At what thickness of a film with (10-10) faces does AlCo (R-3m) have a mean nearest-neighbour distance of 2.3898 Å, within 0.0030 Å? PET-OMat-S runs in UPET 0.3.1 are used to find out. The available settings are 3.9, 4.6, 5.4 and 6.2 Å, and nothing in between can be run.

A first calculation at 4.6 Å returns 2.3644 Å. Below target. A second run at 3.9 Å is needed to see the direction, and it gives 2.3550 Å. Moving that way was a mistake. A run at 5.4 Å, on the other side, yields 2.3887 Å. This lies within the tolerance. Done in three runs.